InBN2 (Cm): locating a target density as a function of strain along [010] under uniaxial stress

The strain along [010] under uniaxial stress required for the density of InBN2 (Cm) to reach 5.570 g/cm³, within a tolerance of 0.004 g/cm³, is located by a series of PBEsol runs in VASP 6.6.1. The accessible settings were limited to 0, +1, +2 and +3 %, and no intermediate values were considered.

The search is started at 0 %, where 5.657 g/cm³ is obtained. The value obtained so far was too high. Since stretching a crystal usually lowers its density, the search was moved to +2 %, where 5.597 g/cm³ was obtained. From a straight line through the two most recent results, the target is expected at about +2.9 %. At +3 %, the nearest available setting, 5.567 g/cm³ is obtained. With this value, the target of 5.570 g/cm³ is reached within the tolerance after three runs, and the search was stopped.